I searched for the share of N replaced by P that gave Zr3HfN4 (Cmmm) a distance to the site's neighbours of 2.5227 Å within 0.0100 Å, calculating each setting with r2SCAN in VASP 6.6.1. Runs were possible at 0, 6.25, 12.5 and 25 % and at no other settings.

My first run was at 6.25 %. It gave 2.4499 Å.

This was too low. With only one result I could not tell which way to move, so the second run was at 0 %, giving 2.2855 Å.

The step had been in the wrong direction, so I turned around and ran 12.5 % on the other side. That gave 2.4811 Å.

The step was in the right direction but too small. Going further to 25 % gave 2.5232 Å.

That was within the tolerance of the target, so the search stopped there.

An interpolation between the calculated points gave about 24.85 % for exactly 2.5227 Å.

The runs described above, in the order they were made, were as follows:

| share replaced (%) | mean distance to neighbours (Å) |
|---|---|
| 6.25 | 2.4499 |
| 0 | 2.2855 |
| 12.5 | 2.4811 |
| 25 | 2.5232 |